Choice of biaxial strain in the (110) plane for a target strain normal to the plane in BaMoO3 (cubic perovskite)

For BaMoO3 (cubic perovskite), the strain normal to the plane is to be brought to −1.64 %, within 0.20 %, by choice of biaxial strain in the (110) plane. Each run is a calculation with vdW-DF-C09 in SIESTA. The calculations are restricted to the settings -2, -1, +1 and +2 %.

At −2 %, the first run yields 1.76 %. With the value too high, the next setting is chosen on the side indicated by physics: a crystal that is stretched in a plane usually gets thinner across it. This gives +1 %, with the result −0.78 %.

A straight line through the last two runs reaches the target at about +2.0 %. The nearest available setting is +2 %, which gives −1.55 %. The result lies within the tolerance, and the search stops here, after three runs.